A target maximum zone-centre phonon frequency without LO shift among crystals of space group P6_3/mmc

Which of 13 crystals of space group P6_3/mmc has a maximum zone-centre phonon frequency without LO shift of 755 cm⁻¹, within 20 cm⁻¹? The maximum zone-centre phonon frequency without LO shift is calculated for one candidate at a time with PBE in VASP 6.6.1.

We know the mean atomic mass of all candidates beforehand. It is given in the table.

```
candidate  mean atomic mass (u)
KLiTe2                    75.31
AlInS3                    47.60
Zn2In2O5                  48.93
AlInSe3                   75.74
AlN                       20.49
CaReH9                    21.40
AlInTe3                  104.92
AlAgO2                    41.71
Mn3Ir                     89.26
BaO                       76.66
RbVCl3                    48.55
Rb3As                     82.83
Na2InSn                   69.88
```

Among crystals of space group P6_3/mmc, a higher mean atomic mass has in earlier results mostly gone together with a lower maximum zone-centre phonon frequency without LO shift. The search draws on this tendency. For KLiTe2, the first candidate, the calculation yields 196 cm⁻¹. The result falls short of the target. We therefore turn to AlInS3, whose mean atomic mass of 47.60 u is lower. Its value is 428 cm⁻¹. This is too low, so a crystal with a lower mean atomic mass comes next. It is AlAgO2, with a mean atomic mass of 41.71 u, and it gives 757 cm⁻¹. This value is close enough to the target of 755 cm⁻¹. The search among the crystals ends here.